### Screening films with (11-20) faces that contain tellurium for a given work function

Which of these 8 films with (11-20) faces that contain tellurium comes to a work function of 4.4 eV, within 0.1 eV? Each is calculated in turn with r2SCAN using the unnamed plane-wave code. Previous calculations supply the following values of mean nearest-neighbour distance:

```
candidate,crystal structure,film,mean nearest-neighbour distance (Å)
NiTe(11-20),NiAs type,7.9 Å,2.518
Cd4TeS3(11-20),R-3m,5.8 Å,2.708
AuPd2Te6(11-20),P-31m,14.2 Å,2.680
Pd2Te3(11-20),R-3,10.6 Å,2.671
PbTe(11-20),–,"11 Å, Pb at the surface",3.150
Sb3Te2(11-20),R-3m,10.5 Å,2.884
RhTe2(11-20),CdI2 type,9.8 Å,2.575
ScTe(11-20),NiAs type,6.1 Å,2.845
```

Within films with (11-20) faces that contain tellurium, earlier results link a larger mean nearest-neighbour distance to a smaller work function in most cases. This points the search to the next candidate.

1. The first candidate is Sb3Te2(11-20), with a work function of 4.8 eV.
2. Since the value exceeds the target, PbTe(11-20) follows, with a larger mean nearest-neighbour distance of 3.150 Å. It yields 4.4 eV.

This result lies within the tolerance, which identifies the crystal being searched for.